This search covers 13 crystals that contain tungsten. We seek a density of states near the Fermi level of 0.348 states/eV per atom within 0.030 states/eV per atom. Each candidate is calculated in turn with r2SCAN in VASP 6.6.1. Before these calculations, all structures had been relaxed with PBE. The table lists the mean atomic mass of each candidate, which is already known.

| candidate | structure | mean atomic mass (u) |
|---|---|---|
| Co2NiW3 | P-3m1 | 121 |
| TiVWGe6 | P2 | 80 |
| FeWB8 | C2/m | 33 |
| NbVW2 | P2/m | 128 |
| AlW6Si | Pm-3 | 145 |
| NbW6 | Fmmm | 171 |
| VWO4 | Cmmm | 50 |
| HfWSe5 | I4mm | 108 |
| AlRu2W | P4/mmm | 103 |
| WMo3N4 | P-6m2 | 66 |
| WMoO5 | Amm2 | 51 |
| HfWN | Cmmm | 125 |
| TiW | Imma | 116 |

Earlier results for crystals that contain tungsten show that a higher mean atomic mass mostly goes with a higher density of states near the Fermi level. This guides the choice.

First, VWO4: the density of states near the Fermi level is 0.284 states/eV per atom. Since the value is too low, we try WMo3N4. Its mean atomic mass of 66 u is higher. The result is 0.339 states/eV per atom. The tolerance is met. The search is complete after two runs.